The question was at which thickness of a film with (11-20) faces the electron affinity of MgZnO2 (P3m1) came to 3.288 eV, within 0.008 eV. This was answered by r2SCAN calculations in VASP 6.6.1. The runs were limited to 4.9, 6.5, 8.2 and 9.8 Å. No other settings were possible.

The first run, at 6.5 Å, gave 3.209 eV.

Too low. With only one point the direction was not known, so a second run followed at 9.8 Å, giving 3.290 eV. The result lay within the tolerance, so the search stopped there.